## The share of N replaced by P at which BN (zinc blende) reaches a target lattice parameter a

At which share of N replaced by P does the lattice parameter a of BN (zinc blende) come to 3.89 Å, within 0.05 Å? Calculations with GFN1-xTB, run in tblite, are used to find out. Calculations are available only at 0, 25, 50, 75 and 100 %.

The initial calculation, at 75 %, returns 4.36 Å.

This lies above the target. To establish the direction, a second run is carried out at 25 %, which gives 3.89 Å.

This lies within the tolerance, so the search ends here.